**The ionisation energy of films that contain silicon and the search for a target value**

The question in this part is which of 13 films that contain silicon has an ionisation energy of 9.0 eV, within 0.1 eV, where the ionisation energy is calculated for one candidate at a time with r2SCAN in VASP. The geometries were not relaxed as part of these calculations, but had been relaxed beforehand with PBEsol. From earlier calculations, the band gap is available for every candidate, as shown in the following table.

<table>
<tr><th>candidate</th><th>crystal structure</th><th>film</th><th>band gap (eV)</th></tr>
<tr><td>SiSn(11-20)</td><td>P3m1</td><td>8.5 Å, H-capped</td><td>1.44</td></tr>
<tr><td>Si2Ge2Br(010)</td><td>–</td><td>13 Å, H-capped, Br at the surface</td><td>0.52</td></tr>
<tr><td>Si5C(100)</td><td>I-4m2</td><td>3.6 Å, H-capped</td><td>1.14</td></tr>
<tr><td>SiGeSn2(11-20)</td><td>R3m</td><td>8.5 Å, H-capped</td><td>0.99</td></tr>
<tr><td>SiO2(001)</td><td>rutile</td><td>8.0 Å</td><td>3.29</td></tr>
<tr><td>Si15Sb2N18(0001)</td><td>–</td><td>7 Å, Sb at the surface</td><td>1.77</td></tr>
<tr><td>Si2GeSn(11-20)</td><td>R3m</td><td>8.2 Å, H-capped</td><td>1.36</td></tr>
<tr><td>Si2Sn(010)</td><td>Imm2</td><td>12.3 Å, H-capped</td><td>0.79</td></tr>
<tr><td>SiGeO4(010)</td><td>P2_1/c</td><td>8.7 Å</td><td>3.59</td></tr>
<tr><td>LaNbSi2O8(100)</td><td>I-4m2</td><td>6.9 Å</td><td>2.89</td></tr>
<tr><td>Hf3SiO8(100)</td><td>Cmmm</td><td>9.9 Å</td><td>2.29</td></tr>
<tr><td>SiGe7(001)</td><td>C2/m</td><td>8.0 Å, H-capped</td><td>1.43</td></tr>
<tr><td>Y2Si3N4O3(100)</td><td>P-42_1m</td><td>7.6 Å</td><td>1.76</td></tr>
</table>

The choice of candidates was guided by earlier results for films that contain silicon, which show that those with a larger band gap mostly have a higher ionisation energy as well. The first calculation was done for SiSn(11-20), and the result is 4.8 eV. This is too low, so the next candidate should have a larger band gap: SiGeO4(010), with a band gap of 3.59 eV, which gives 9.0 eV. This value is sufficiently close to the target, so this crystal is the one the search was aiming for.